## The biaxial strain in the (0001) plane that gives VWSe3S (P3m1) a chosen volume per atom

The aim is to find the biaxial strain in the (0001) plane at which the volume per atom of VWSe3S (P3m1) reaches 19.490 Å³, within 0.050 Å³. Calculations with PBE+D3(BJ) in GPAW 26.7.0 answer this. Runs were possible only at the settings 0, +1, +2 and +3 %.

A first calculation at 0 % returns 18.881 Å³. The value obtained so far is too low. Since stretching a crystal usually gives it more volume, the search moves to +1 %. This run gives 19.192 Å³.

Fitting a straight line to the last two runs points to about +2.0 %. We take +2 % as the nearest option. The result is 19.503 Å³. The result falls within the tolerance. In total, the search took three runs.